This search looks for a crystal with a maximum atomic spin moment of 2.01 μB, within 0.09 μB, among 12 crystals of space group P3m1 that contain sulfur. Each candidate in turn gets a PBEsol calculation in VASP 6.6.1. Earlier calculations provide the following values of the volume per atom for the candidates.

```
candidate,volume per atom (Å³)
MnWSeS,14.998
Co2SO,12.063
Mn3HgTe2SeS,27.237
Mn4Hg2SeS5,23.131
MnHgSeS,24.949
Mn2SeS,22.953
Mn2FeSe2S,15.749
Mn2CdHgS4,23.135
Mn5PbS6,22.099
MnHgS2,23.168
Mn2NiSe2S,15.973
MnMoSeS,14.329
```

Earlier results for crystals of space group P3m1 that contain sulfur show that those with a larger volume per atom mostly have a larger maximum atomic spin moment. This guides the choice of the next candidate.

The first candidate is Mn2SeS, with a maximum atomic spin moment of 4.33 μB.

To bring the result down toward the target, we choose a smaller volume per atom: MnMoSeS with 14.329 Å³, giving 1.98 μB.

With this result, the crystal matches the target, and the search finishes.